How the pressure sets the density of LaCd (CsCl type)

Using PBEsol in CP2K, we will search for the pressure at which the density of LaCd (CsCl type) comes to 7.25 g/cm³, allowing a deviation of 0.02 g/cm³. Before you choose, check which settings are available. The calculations exist only for 0, 1, 2 and 3 GPa.

The first calculation, at 0 GPa, gives 7.11 g/cm³.

So far the value is too low. Since pressure raises the density, the next setting should lie on the side this points to, so we try 2 GPa. It gives 7.38 g/cm³.

Next, we draw a straight line through the last two points. It meets the target near 1.0 GPa, so we run at 1 GPa, the closest setting, and get 7.25 g/cm³.

That is within the tolerance of the target, so the search is finished.

For reference, here are all the runs from this walkthrough, listed in the order they were carried out.

| pressure (GPa) | density (g/cm³) |
|---|---|
| 0 | 7.11 |
| 2 | 7.38 |
| 1 | 7.25 |